Using PET-OMAD-S in UPET, we search for the share of Ag replaced by Li at which the lattice parameter a of AlAgTe2 (P3m1) equals 4.0380 Å within 0.0008 Å. Only the settings 0, 33.3, 66.7 and 100 % are available for runs.

The first result, at 33.3 %, is 4.0300 Å. This is too low, and one run does not show which way to go, so a second run follows at 100 %. It gives 4.0221 Å.

The change went the wrong way. Going to the other side, at 0 %, gives 4.0380 Å. This is close enough to the target, and the search ends after three runs.